A target surface energy among films that contain niobium

The aim of this search is to find which of 10 films that contain niobium has a surface energy of 0.909 J/m², within 0.080 J/m². The surface energy is calculated with MACE-MPA-0+D3(BJ) in MACE for one candidate at a time. For each candidate, the mean nearest-neighbour distance is already known from earlier calculations. These values are listed below.

| candidate | crystal structure | film | mean nearest-neighbour distance (Å) |
|---|---|---|---|
| NbVO5(010) | Cm | 3.7 Å | 1.77 |
| NbGaO4(100) | C2/m | 6.0 Å | 1.91 |
| NbAlFe2(110) | Heusler | 8.4 Å | 2.50 |
| TaNbO5(010) | P2_1/m | 7.7 Å | 1.88 |
| NbAlO4(010) | Pnc2 | 4.6 Å | 1.78 |
| Nb2O5(010) | Pmmn | 12.9 Å | 1.89 |
| TaNbP2(010) | Pc | 4.7 Å | 2.47 |
| YNbO4(001) | P2_1 | 10.6 Å | 2.03 |
| MgTaNbO6(100) | P4_2nm | 4.8 Å | 1.90 |
| NbBiO4(010) | P2/c | 17.2 Å | 2.00 |

For films that contain niobium, it is known from earlier results that the mean nearest-neighbour distance and the surface energy mostly rise together: those with a larger mean nearest-neighbour distance tend to have a higher surface energy. This served as a guide in choosing.

Starting with TaNbO5(010), the calculated surface energy is 0.797 J/m². This is too low, so a crystal with a larger mean nearest-neighbour distance is tried next: MgTaNbO6(100), whose mean nearest-neighbour distance is 1.90 Å. It gives 1.211 J/m². With the result too high, Nb2O5(010) is chosen next for its smaller mean nearest-neighbour distance of 1.89 Å. It gives 0.908 J/m². Since this lies within the tolerance, the crystal in question is the one sought, and the search stops after three runs.